For IrO2 (single layer), the biaxial strain in its plane is varied until the film height reaches 1.77 Å, within 0.01 Å. Each value comes from PBEsol in VASP. Runs are only possible at the settings 0, +0.5, +1 and +2 %.

We start at 0 % and obtain 1.79 Å. +1 % is tried next and gives 1.75 Å. It was the only direction left, because the first run used an extreme setting and its value was too high.

A straight line through the last two runs reaches the target at about +0.50 %. The nearest available setting is +0.5 %, which gives 1.77 Å. That is close enough to the target of 1.77 Å, and no further runs are needed.

The runs discussed on this page are summarised in the table below, in the order they were made.

| strain (%) | height (Å) |
|---|---|
| 0 | 1.79 |
| 1 | 1.75 |
| 0.5 | 1.77 |